Finding the strain along [100] under uniaxial stress that gives Co2SiGe (P2_1) the transverse strain we want

This example shows how to search for the strain along [100] under uniaxial stress that brings the transverse strain of Co2SiGe (P2_1) to -0.25 %, within 0.05 %. Each run is an r2SCAN calculation in VASP 6.6.1. Runs are possible at -1.5, -0.75, +0.75 and +1.5 %, and at no other settings in between or beyond these.

At -0.75 %, the first run comes out at 0.23 %. So far the value is too high. Since a crystal that is stretched in one direction usually shrinks across it, the next setting to try is +1.5 %, which gives -0.44 %.

A straight line through the last two runs reaches the target at about +0.86 %. The nearest setting available is +0.75 %, which gives -0.23 %. This lies within the tolerance, so the search is finished after three runs.

To sum up, the following table gathers the runs described so far, listed in the order in which they were done.

```
strain (%)  transverse strain (%)
-0.75                        0.23
1.5                         -0.44
0.75                        -0.23
```